Screening crystals that contain aluminium for a target bulk modulus

The goal is a bulk modulus of 259 GPa, to within 5 GPa, among 11 crystals that contain aluminium. Candidates are calculated one after another with PET-OMat-S in UPET 0.3.1.

Earlier calculations give the following formation energies for the candidates.

| candidate | formation energy (eV/atom) |
|---|---|
| Al5GaAs3P3 (P3m1) | -0.517 |
| Al3BSbAs2P (Amm2) | -0.238 |
| Al8GaInAs10 (Cm) | -0.435 |
| Ti2AlN3 (C2/m) | -1.517 |
| Ti2AlRu (P4/mmm) | -0.503 |
| Al3Ni2Ru (Cmmm) | -0.681 |
| V2Al (P4_2/mnm) | -0.161 |
| AlFe2Co3 (P-3m1) | -0.250 |
| Al2CoIr (Heusler) | -0.791 |
| Al8Si5B (R-3m) | 0.258 |
| AlIn5Ni2 (P2/m) | 0.094 |

In earlier results for crystals that contain aluminium, formation energies and bulk moduli mostly move in opposite directions: a higher formation energy, a lower bulk modulus. The selection follows this trend. AlIn5Ni2 comes first and gives 50 GPa. Too low, so next comes a crystal with a lower formation energy: Ti2AlN3, at -1.517 eV/atom. It gives 262 GPa. This crystal matches the target value 259 GPa, so the search stops after two runs.